Using PBE in VASP 6.6.1, the share of Se replaced by S was adjusted from run to run to bring the ionisation energy of Hf3TeSe5 (single layer) to 5.335 eV, within 0.007 eV. The available settings are limited to 0, 20, 60, 80 and 100 %.

At 80 %, the starting point, the result is 5.747 eV. Too high so far. To establish the direction, a second point is taken at 20 %, which yields 5.353 eV.

The direction was correct but the step too short. A run at 0 % returns 5.316 eV. The search closes with no setting found. 20 % gives the closest result, 5.353 eV, and is one of the two neighbouring settings 0 % and 20 % whose results bracket 5.335 eV. Joining those results with a straight line gives about 10 % for the target.

For reference, the runs are summarised below in the order in which they were performed.

| share replaced (%) | ionisation energy (eV) |
|---|---|
| 80 | 5.747 |
| 20 | 5.353 |
| 0 | 5.316 |